Finding the biaxial strain in the (0001) plane that gives LiFe6Ge4 (R-3m) a desired density

For LiFe6Ge4 (R-3m), we searched for the biaxial strain in the (0001) plane that brings the density to 7.795 g/cm³, allowing a deviation of 0.020 g/cm³, using PBEsol as implemented in GPAW. Runs are available at -1.5, -0.75, 0, +0.75 and +1.5 % and at no other settings.

At 0 %, the starting point, the result is 7.725 g/cm³. The value so far is too low. Since stretching a crystal usually lowers its density, the next run moved to -1.5 %, which gave 7.884 g/cm³.

From a straight line through the last pair of results, the target should be reached near -0.66 %. The nearest setting available to us is -0.75 %, and it yields 7.805 g/cm³. That result lies within the tolerance, and no further runs were needed. The search took three runs in total.